The target is a film height of 3.08 Å ± 0.01 Å for NbWS4 (single layer). The biaxial strain in its plane is varied and each setting is evaluated with PBEsol in GPAW. Calculations are available only at the following settings: 0, +1, +2 and +4 %.

An initial run at 0 % gives 3.13 Å. With the first result, obtained at the end of the range, exceeding the target, the remaining candidates all lie on one side. +2 % follows and yields 3.08 Å. As this is within tolerance of the target value, no further runs are needed.